Our task is to find, among 10 crystals that contain tin, a crystal whose Fermi velocity is 3.186 ×10⁵ m/s, within 0.200 ×10⁵ m/s. Each candidate is calculated in turn with PBEsol, using GPAW.

Earlier calculations have already provided the mean nearest-neighbour distance for all candidates. They are collected in the following table.

```
candidate,mean nearest-neighbour distance (Å)
NiAuSnSb (P3m1),2.6272
TaSn2B (P3m1),2.4182
Ag2Sn (R-3m),2.8702
MgAuSn (half-Heusler),2.7784
AgSn2 (I4/mmm),3.0109
AlCuSn (I4mm),2.6823
SnPb (CsCl type),3.3064
AuPdSnSb (P3m1),2.7520
CdAg2Sn (Heusler),2.9425
SnPbAs2 (R3m),2.7234
```

Among crystals that contain tin, a larger mean nearest-neighbour distance has mostly gone together with a higher Fermi velocity in earlier results, and this guides our choice. We begin with SnPbAs2, for which the calculation gives 6.241 ×10⁵ m/s. Too high, then, and so the next candidate should have a smaller mean nearest-neighbour distance. We take TaSn2B (2.4182 Å) and find 3.187 ×10⁵ m/s. This is the crystal we were looking for, and the search ends here after two runs.